We want the biaxial strain in the (0001) plane at which Hf9W4S (P6_3/mmc) has an in-plane stress of −1.845 GPa, give or take 0.400 GPa. To find it we run PBEsol calculations with VASP. What we have to work with is a fixed set of settings, namely -2, -1, +1 and +2 %.

Beginning at +2 %, the result is 4.524 GPa. What we have so far is too high. Physics helps here: more stretching needs more tensile stress. Following that, the next setting is −1 %, and it gives −2.066 GPa.

That does it: at −1 % we get −2.066 GPa, which meets the target of −1.845 GPa, after two runs. For exactly −1.845 GPa, interpolation between the runs gives about −0.90 %.